This run series determines the biaxial strain in the (001) plane at which the effective hole mass of Ti3Bi4O12 (C2/m) reaches 1.634 mₑ, within 0.007 mₑ. Each run is a PBE calculation in VASP 6.6.1. Calculations are restricted to the settings -0.8, 0, +0.8 and +1.6 %.

The search starts at 0 %. The result is 1.671 mₑ. The first value exceeds the target. To find the direction, a second run is made at +1.6 %. Its result is 1.770 mₑ. The last two results define a straight line. This line meets the target at about −0.60 %. The next run uses the nearest setting, −0.8 %, and gives 1.634 mₑ. The result matches the target of 1.634 mₑ within the tolerance. No further runs are needed.